Finding the pressure at which LiH3CO3 (Pna2_1) reaches a target minimum direct gap

Calculations with PBE+D3 in CP2K are used to find the pressure at which the minimum direct gap of LiH3CO3 (Pna2_1) equals 5.329 eV to within 0.009 eV. Prior to the calculations reported here, each structure was relaxed with r2SCAN+D3(BJ). Only the settings 0, 1, 2 and 4 GPa were available for the runs.

With 0 GPa as the first setting, the result is 5.363 eV. A value that is too high at an end of the range leaves just one direction to go. So the search moves to 2 GPa. This run gives 5.291 eV. According to a linear estimate from the last two runs, the target lies near 0.9 GPa. The closest available setting, 1 GPa, gives 5.330 eV. The tolerance is satisfied at this point, which concludes the search.

All of the runs described so far are summarised below, in the sequence in which they were performed.

```
pressure (GPa),minimum direct gap (eV)
0,5.363
2,5.291
1,5.330
```